Here is the question. At which biaxial strain in its plane does the electron affinity of WMoSe4 (single layer) reach 4.4 eV, within 0.1 eV? We answer it with LDA calculations in PySCF. Before these calculations, the crystal structures had been relaxed. The method for that was PBE. There are runs at 0, +1, +2 and +4 %. Those are the only settings we can use.

We start at 0 %. The result is 3.8 eV.

At the extreme setting used first, the computed value is too low. The remaining settings lie on a single side, and +1 % is taken next. It gives 3.9 eV.

Right direction, too small a step. We push on to +2 %. The result is 4.1 eV.

A linear estimate from the last two points puts the target near +3.5 %. We run at +4 %, the closest available setting. That gives 4.3 eV.

This meets the target 4.4 eV within the tolerance. No more runs are needed.